Among 13 crystals of space group I-4m2, one with an elastic constant C13 of 107.64 GPa, within 4.00 GPa, is sought. Candidates are calculated one at a time with MACE-MPA-0 in MACE.

The table lists the volume per atom for each candidate, taken from earlier calculations.

| candidate | volume per atom (Å³) |
|---|---|
| Cd5TeSe4 | 31.50 |
| HfSiGeSnO8 | 11.42 |
| La2ZnMo3O10 | 13.71 |
| AlGa2Sb3 | 29.81 |
| HfTiSiGeO8 | 10.91 |
| ZrNiRuSi2 | 14.73 |
| Si9Pb | 22.17 |
| SmGa2FeNi | 17.35 |
| ScTaSi2O8 | 10.75 |
| HfCdAs2O8 | 12.70 |
| LaNbSiGeO8 | 12.81 |
| Ni3Pd3Sb2 | 14.86 |
| In3Sb2P | 32.64 |

For crystals of space group I-4m2, earlier results show that the elastic constant C13 is mostly lower when the volume per atom is larger, so the next candidate is chosen with that in mind.

SmGa2FeNi comes first. Its elastic constant C13 is 65.88 GPa.

Too low, so the search moves to a smaller volume per atom. ScTaSi2O8, at 10.75 Å³, gives 134.89 GPa.

By a straight line through the last two results, the target lies at a volume per atom of roughly 13.36 Å³. Next is La2ZnMo3O10 (13.71 Å³), with a result of 72.39 GPa.

A straight line through the last two results puts the target at a volume per atom of about 12.04 Å³. Of those left, HfSiGeSnO8 comes nearest (11.42 Å³), and it gives 137.36 GPa.

Linear estimate from the last two results: a volume per atom of about 12.47 Å³. The closest remaining candidate is HfCdAs2O8, at 12.70 Å³, giving 109.10 GPa.

It is therefore the crystal that was sought, and no further candidates need checking.